Finding the pressure that gives HfTiPb2O6 (P4/mmm) a chosen volume per atom

PBEsol calculations in VASP are used to find the pressure at which the volume per atom of HfTiPb2O6 (P4/mmm) equals 12.4 Å³ to within 0.1 Å³. Runs are available at 0, 2, 4 and 8 GPa and at no other settings.

The first run, at 0 GPa, gives 12.9 Å³. The value obtained so far is too high. Since pressure lowers the volume per atom, the next run uses 2 GPa, which gives 12.8 Å³. At 8 GPa, the available setting closest to the linear estimate of 10.0 GPa from the last two runs, the result is 12.4 Å³. The result is close enough to the target of 12.4 Å³, and no further runs are needed.